**Identifying a crystal among crystals that contain calcium with a required effective electron mass**

Among 10 crystals that contain calcium, a crystal with an effective electron mass of 0.52 mₑ, within 0.01 mₑ, is sought. The candidates are calculated individually with PBE in CP2K. Previous calculations give the following band gaps for the candidates.

| candidate | band gap (eV) |
|---|---|
| SrCaZr2O6 (P4/mmm) | 3.3 |
| K2CaZrO4 (F-43m) | 1.5 |
| CaSO4 (Pmn2_1) | 5.6 |
| Ca2NF (P-3m1) | 1.6 |
| Ca2TiPbO6 (P4/mmm) | 0.4 |
| CaSc2SnO6 (R3) | 3.4 |
| Ca2YInTe5 (P2_1) | 0.8 |
| Ca2TiGeO6 (P4/mmm) | 1.8 |
| CaMgSO (Pmmm) | 0.5 |
| BaCaHfSnO6 (I-4) | 3.5 |

For crystals that contain calcium, previous results indicate that the effective electron mass is mostly larger where the band gap is larger. The choice of candidates is guided accordingly.

1. The search starts with SrCaZr2O6, and the result is 0.50 mₑ.
2. The result is too low, so a crystal with a larger band gap is taken next: BaCaHfSnO6, with a band gap of 3.5 eV. It gives 0.40 mₑ.
3. For BaCaHfSnO6, the result departs from the target despite the trend, which indicates that factors other than band gap play a part. The search goes on. Being too low, the last result points to a larger band gap. CaSO4, with 5.6 eV, is calculated next and gives 0.52 mₑ.

With this result inside the tolerance, the crystal is identified and the search stops.